For ZrN (rock salt), we look for the pressure that brings the Drude plasma energy to 9.10 eV, allowing a tolerance of 0.01 eV. Each run is an r2SCAN calculation in the unnamed plane-wave code. Keep in mind that runs are possible at 0, 2.5, 5, 7.5 and 10 GPa and at no other settings.

We begin at 0 GPa, which gives 8.91 eV. Since the first run sat at an extreme setting and gave too low a value, only one direction is left to search. The next run used 2.5 GPa. It gave 8.97 eV.

By a linear estimate through the last two runs, the target lies near 7.9 GPa. The run at 7.5 GPa, the nearest available setting, gives 9.10 eV. The run at 7.5 GPa gives 9.10 eV, close enough to 9.10 eV, and the search ends after three runs.